Using r2SCAN+rVV10 in VASP 6.6.1, we seek the pressure for which the density of MgCdCu2O4 (P4mm) comes to 6.15 g/cm³, allowing a tolerance of 0.04 g/cm³. Runs were possible at 0, 2.5, 5 and 7.5 GPa and at no other settings, which limits the question to these points.

Starting at 0 GPa, the calculation returns 5.37 g/cm³. The value so far was too low. Because pressure raises the density, the next run used 2.5 GPa, which gave 5.70 g/cm³.

Drawing a straight line through the last two results places the target near 5.9 GPa. The run at 5 GPa, the nearest possible setting, gives 5.95 g/cm³. The straight line through the two latest points crosses the target at about 7.0 GPa, and the nearest available setting, 7.5 GPa, yields 6.16 g/cm³. This meets the target of 6.15 g/cm³ within the tolerance, and the search stops.

Each run described in this section appears in the table below, arranged in the order in which it was made.

| pressure (GPa) | density (g/cm³) |
|---|---|
| 0 | 5.37 |
| 2.5 | 5.70 |
| 5 | 5.95 |
| 7.5 | 6.16 |